## Finding a given density among crystals that contain chromium

The question is which of 14 crystals that contain chromium has a density of 11.37 g/cm³, within 0.20 g/cm³. The density is calculated with LAK in VASP, one candidate at a time.

The candidates are listed below together with their known mean atomic mass.

| candidate | structure | mean atomic mass (u) |
|---|---|---|
| Cr12CdHgGe2 | Fm-3 | 68 |
| HfCr2N3 | I4/mmm | 54 |
| Cr3Si | Pm-3n | 46 |
| CaY2CrO6 | R-3 | 37 |
| HfTi4CrN6 | P3m1 | 42 |
| Ta2CrN3 | P-62m | 76 |
| Cr3GaN | Pm-3m | 48 |
| Cr2HgS4 | spinel | 62 |
| Cr2AlC | P6_3/mmc | 36 |
| Cr6CdGe | Pm-3 | 62 |
| K2CrF6 | Fm-3m | 27 |
| NbCr2MoN2 | P4mm | 53 |
| CrMo | CsCl type | 74 |
| MgCr2S4 | spinel | 37 |

For crystals that contain chromium, earlier calculations indicate that where the mean atomic mass is higher, the density is mostly higher as well. This trend steers the search. The calculation for CrMo, the first candidate, yields a density of 8.70 g/cm³. The value is too low, which points to a higher mean atomic mass. The next choice, Ta2CrN3 at 76 u, yields 11.33 g/cm³. The value is close enough to the target of 11.37 g/cm³, so the search ends with this crystal.